Which of 8 crystals that contain aluminium has a Debye temperature of 194 K, within 6 K? The Debye temperature is calculated with SevenNet-l3i5 in SevenNet 0.13.0 for one candidate at a time. The table below lists the mean nearest-neighbour distance of each candidate, taken from calculations made earlier.

\begin{tabular}{lrr}
\hline
candidate & structure & mean nearest-neighbour distance (Å) \\
\hline
TiAl6Co6 & P6/mmm & 2.458 \\
TiAl2Mo3C2 & P3m1 & 2.279 \\
RbAlSiO4 & P6\_3 & 1.861 \\
AlGaIn2Se6 & P-6m2 & 2.621 \\
AlNi7 & I4/mmm & 2.475 \\
Al2Cl3F3 & Fmmm & 2.017 \\
Al4As3P & Pmm2 & 2.429 \\
LaScTiAlO6 & R3 & 2.002 \\
\hline
\end{tabular}

For crystals that contain aluminium, previous results indicate that the Debye temperature is mostly lower where the mean nearest-neighbour distance is larger. The search uses this to select candidates. The search starts with AlNi7, which gives 448 K. To bring the value down, a crystal with a larger mean nearest-neighbour distance is needed. AlGaIn2Se6, with 2.621 Å, gives 196 K. It is thus the crystal that was looked for.